### Finding the biaxial strain in the (0001) plane that gives WS2 (P6_3/mmc) a chosen strain normal to the plane

Using LDA in Quantum ESPRESSO 7.5, we look for the biaxial strain in the (0001) plane that brings the strain normal to the plane of WS2 (P6_3/mmc) to −0.4 %, with a tolerance of 0.1 %. The available settings are limited to -2, -1, +1 and +2 %.

Starting at −2 %, the result is 0.8 %. Our current value is too high, and a crystal that is stretched in a plane usually gets thinner across it. The search therefore moves to −1 %, which gives 0.4 %. A linear estimate from the last two runs points to about +1.0 %. The nearest setting we can use is +1 %, and it gives −0.4 %. The result falls within the tolerance, so the search is finished after three runs.